For NbC (WC type), the goal is a volume per atom of 11.76 Å³ within 0.01 Å³, and the strain along [0001] under uniaxial stress that gives it is sought through BEEF-vdW calculations in VASP. Only the settings -1.6, -0.8, 0, +0.8 and +1.6 % were available for the runs.

A first run is made at 0 % and gives 11.65 Å³. It is known that stretching a crystal usually gives it more volume. With the current value too low, this points to +1.6 %, and the result there is 11.76 Å³. That result lies close enough to 11.76 Å³, so no further run is needed.